Finding the pressure at which the lattice parameter c of HfPbSO2 (P4/mmm) is 4.97 Å, within 0.01 Å, took several PBE calculations in Quantum ESPRESSO 7.5, which I describe below. The settings open to us are 0, 3, 6 and 12 GPa, and no other values can be run.

My starting point was 0 GPa, and the result there was 5.20 Å.
The value so far was too high, and since pressure usually shortens the lattice parameters, the next setting had to lie on the side that corrects this. I chose 3 GPa, which gave 5.13 Å.
Drawing a straight line through the last two results puts the target at roughly 9.9 GPa. The closest setting I could use was 12 GPa, and there the result was 4.97 Å.
Since this lies within the tolerance, the search was complete after three runs.